The task in this entry is to find, among 14 films with (100) faces that contain tungsten, one whose surface energy is 3.653 J/m² within 0.100 J/m². Each candidate is calculated separately with PBEsol in VASP 6.6.1.

The mean nearest-neighbour distance of each candidate is known from earlier calculations and is listed below.

| candidate | crystal structure | film | mean nearest-neighbour distance (Å) |
|---|---|---|---|
| WO2(100) | rutile | 7.4 Å | 1.9416 |
| WMoB2(100) | I-4m2 | 4.7 Å | 2.0272 |
| WSnO4(100) | Cmmm | 10.2 Å | 1.9441 |
| TiWSi2Ge2(100) | C2 | 4.2 Å | 2.5693 |
| NbWMo(100) | Fmm2 | 7.9 Å | 2.5753 |
| TiW2(100) | Fmmm | 4.7 Å | 2.5492 |
| WP2(100) | C2/m | 3.7 Å | 2.4218 |
| TaWN2(100) | Imm2 | 7.2 Å | 2.1169 |
| TiW4(100) | C2/m | 19.2 Å | 2.6468 |
| WMoSi4(100) | C2/m | 3.9 Å | 2.4927 |
| HfWO4(100) | P4/nmm | 3.5 Å | 1.9763 |
| NbWSi4(100) | Cmmm | 6.8 Å | 2.5665 |
| WMo2(100) | Fmmm | 7.8 Å | 2.5991 |
| TiWO4(100) | Pmn2_1 | 8.5 Å | 1.8785 |

In earlier results for films with (100) faces that contain tungsten, crystals with a larger mean nearest-neighbour distance mostly had a higher surface energy. I rely on this when picking the next candidate.

A first calculation, for TiWSi2Ge2(100), gives a surface energy of 1.608 J/m². The value falls short of the target. Next comes WMo2(100), with a larger mean nearest-neighbour distance of 2.5991 Å, and it gives 3.865 J/m². Too high. I therefore pick NbWMo(100), whose mean nearest-neighbour distance is smaller at 2.5753 Å, and obtain 3.606 J/m². This is the crystal I was looking for.